# Tuning the density of Si9Pb (R3m) by pressure

For Si9Pb (R3m), the question was at which pressure its density would equal 3.526 g/cm³, to within 0.010 g/cm³. Runs with PBE in CP2K 2026.2 were made to answer it. Runs could be performed only at 0, 2, 4 and 6 GPa.

The first run, at 0 GPa, gave 3.441 g/cm³. Because pressure raises the density, and the value obtained so far was too low, the appropriate next setting was 4 GPa. It gave 3.614 g/cm³. Drawing a straight line through the last two results placed the target near 2.0 GPa. The closest setting available was 2 GPa, and it gave 3.531 g/cm³. That value was close enough to 3.526 g/cm³, and no further runs were made. In total the search took three runs.

The table below collects every run from this section, in the order in which they were performed.

```
pressure (GPa)  density (g/cm³)
0                         3.441
4                         3.614
2                         3.531
```